### Target longitudinal speed of sound within crystals of space group Pmm2

Calculations with PET-OMAD-S in UPET, one candidate at a time, look for a longitudinal speed of sound of 5.1 km/s within 0.1 km/s among 16 crystals of space group Pmm2.

Known mean nearest-neighbour distances of the candidates, taken from earlier calculations, are listed below.

| candidate | mean nearest-neighbour distance (Å) |
|---|---|
| WMoN2 | 2.164 |
| Al3Ir | 2.650 |
| CdHgTeS | 2.622 |
| Al6Sb3AsP2 | 2.504 |
| Ga2In2SbAs3 | 2.537 |
| TaSi5Ge6 | 2.409 |
| Ta5MoN6 | 2.201 |
| Ta2NbMoP4 | 2.486 |
| HgPbTeS | 2.730 |
| PdPtS2 | 2.305 |
| VWGe2 | 2.541 |
| TiCu6W | 2.521 |
| MgHf2Nb | 2.986 |
| Ta2WMoP4 | 2.466 |
| GaInSbN | 2.208 |
| In3AgSbAsSe2 | 2.649 |

Previous results for crystals of space group Pmm2 mostly pair a larger mean nearest-neighbour distance with a lower longitudinal speed of sound, and candidates are chosen accordingly. Starting with Ta2WMoP4: longitudinal speed of sound 5.8 km/s. The value is above the target, so the next candidate has a larger mean nearest-neighbour distance. This is In3AgSbAsSe2 (2.649 Å), which gives 3.5 km/s. Linear estimate for mean nearest-neighbour distance: about 2.522 Å. Next TiCu6W, the nearest remaining at 2.521 Å: 5.0 km/s. Match found after three runs: this crystal meets 5.1 km/s within tolerance.